The task is to find the strain along [0001] under uniaxial stress that brings the mean nearest-neighbour distance of SiC (P6_3mc) to 1.8551 Å, within 0.0020 Å. Calculations with MEAM in LAMMPS answer it. At present the workflow accepts just the settings -3, -2, -1 and 0 %.

We start at -2 % and get 1.8666 Å.

The last run leaves the value too high. It is known that stretching a crystal usually moves its atoms apart. Accordingly, the next run takes -3 %, giving 1.8556 Å.

This lies within the tolerance, and the search closes after two runs.